Which of these 9 crystals that contain zinc has a formation energy of -2.3137 eV/atom, within 0.0700 eV/atom? We find out by calculating one candidate after another with r2SCAN in VASP. Known beforehand, the mean atomic mass of the candidates:

| candidate | structure | mean atomic mass (u) |
|---|---|---|
| Mg2Zn3Cd2HgTe8 | Cm | 105.7 |
| Zn3Cd3TeS5 | P3m1 | 68.4 |
| CaZn2O3 | P3m1 | 36.5 |
| Zn2CdCo6Si3 | Cmmm | 56.8 |
| NaZn4As3 | P4/mmm | 63.7 |
| Zn2CdHg3O6 | P3m1 | 78.4 |
| CeZnCuO4 | I4mm | 47.6 |
| ZnSiO3 | Imm2 | 28.3 |
| Zn2CuO3 | P3m1 | 40.4 |

Among crystals that contain zinc, a higher mean atomic mass has mostly gone with a higher formation energy in earlier results, so the search uses that.

The first crystal calculated is Zn2CuO3. Result: -1.2554 eV/atom. Too high. So next a crystal with a lower mean atomic mass: ZnSiO3, whose mean atomic mass is 28.3 u. It gives -2.3222 eV/atom. So this is the crystal we were looking for.